The minimum direct gap of 9 crystals of 5 elements is calculated one candidate at a time, with HSE03 in the unnamed code, until one comes within 0.100 eV of 4.614 eV. The crystal structures were relaxed beforehand with r2SCAN, a different method from the one used for these values.

The table below lists each candidate together with its mean atomic mass, which is already known.

```json
[
  {"candidate": "YSc8Ga2InN12 (C2/m)", "mean atomic mass (u)": 36},
  {"candidate": "BaNaZrBiO6 (F-43m)", "mean atomic mass (u)": 56},
  {"candidate": "BaNaTiBiO6 (F-43m)", "mean atomic mass (u)": 51},
  {"candidate": "K2Na2H4SeS3 (Cm)", "mean atomic mass (u)": 25},
  {"candidate": "LaAlSnPbO6 (F-43m)", "mean atomic mass (u)": 59},
  {"candidate": "LaTiAlPbO6 (F-43m)", "mean atomic mass (u)": 52},
  {"candidate": "LaHfAlPbO6 (F-43m)", "mean atomic mass (u)": 65},
  {"candidate": "BaNaHfBiO6 (F-43m)", "mean atomic mass (u)": 64},
  {"candidate": "LaZrAlPbO6 (F-43m)", "mean atomic mass (u)": 56}
]
```

Earlier results for crystals of 5 elements show that a higher mean atomic mass mostly goes with a larger minimum direct gap. This tendency guided the choice of candidates.

BaNaHfBiO6 is calculated first and gives 2.909 eV. To raise the result, a candidate with a higher mean atomic mass is selected: LaHfAlPbO6 (65 u), giving 4.560 eV. The calculation for LaHfAlPbO6 gives 4.560 eV, within the tolerance of the target. In total, two runs were made.